## Finding the biaxial strain in the (001) plane that gives LuNi2B2C (I4/mmm) a target mean nearest-neighbour distance

We look for the biaxial strain in the (001) plane that brings the mean nearest-neighbour distance of LuNi2B2C (I4/mmm) to 1.844 Å, allowing a deviation of 0.001 Å. Each run uses CHGNet 0.3.0 in the chgnet package. Runs are possible at -1.5, 0, +1.5 and +3 % and at no other setting.

The search begins with a run at 0 %, which gives 1.840 Å. It is known that stretching a crystal usually moves its atoms apart. Since the value so far is too low, this points the search toward +3 %, and that setting gives 1.850 Å. The linear estimate from the last two runs is about +1.2 %. The closest setting we can use is +1.5 %, and there the result is 1.844 Å. This meets the target of 1.844 Å within the tolerance, and the search ends.